The question is at which biaxial strain in the (001) plane the birefringence of Na2MoO4 (spinel) reaches -0.0068, within 0.0010. I approached it with r2SCAN calculations in the unnamed plane-wave code. No settings other than -1, 0, +1 and +2 % can be used for the runs.

At 0 %, the calculation gives 0.0000. That is too high, and a single run does not show which way to go, so the next run was at -1 %. It gave 0.0074. Drawing a straight line through the two most recent points puts the target near +0.9 %, so the next run is at +1 %, the closest setting available, and it yields -0.0063. That is close enough to the target of -0.0068, and the search concludes after three runs.

For completeness, the runs are listed here in the order in which they were done.

| strain (%) | birefringence, extraordinary less ordinary index |
|---|---|
| 0 | 0.0000 |
| -1 | 0.0074 |
| 1 | -0.0063 |